The objective was a volume per atom of 12.70 Å³ (tolerance 0.03 Å³) for Sc3AlGa2N6 (P3m1), adjusted through the biaxial strain in the (0001) plane. Runs were done in MACE 0.3.16 with MACE-MPA-0. No runs could be made outside the settings -1.5, 0, +1.5 and +3 %.

Run one was done at 0 % and gave 12.89 Å³. Because stretching a crystal usually gives it more volume, and because the value so far was too high, the search continued with -1.5 %. This run gave 12.68 Å³. That value lay within the tolerance, and the search was closed. Interpolation between the runs placed the exact value of 12.70 Å³ at about -1.36 %.